At what pressure is the lattice parameter c of Re (hcp) 4.3885 Å, to within 0.0020 Å? We find out with LDA calculations in Quantum ESPRESSO 7.5. Runs are possible only at 0, 5, 10 and 15 GPa.

The first try uses 0 GPa and yields 4.4225 Å. With the value too high, the search turns to 10 GPa, because pressure usually shortens the lattice parameters. The run gives 4.3887 Å. The value falls within the tolerance. No further run is needed.